At which strain along [100] under uniaxial stress does the transverse strain of KInSeO (Pmm2) come to −0.3 %, within 0.1 %? We determine this with MACE-MPA-0 in MACE 0.3.16. The available settings are -2.4, -1.2, +1.2 and +2.4 %, and no others.

At −2.4 %, the first run yields 0.5 %. The current result is too high. It is known that a crystal that is stretched in one direction usually shrinks across it. The search accordingly steps to +1.2 %, where the value becomes −0.2 %. With this value inside the tolerance, no further run is needed.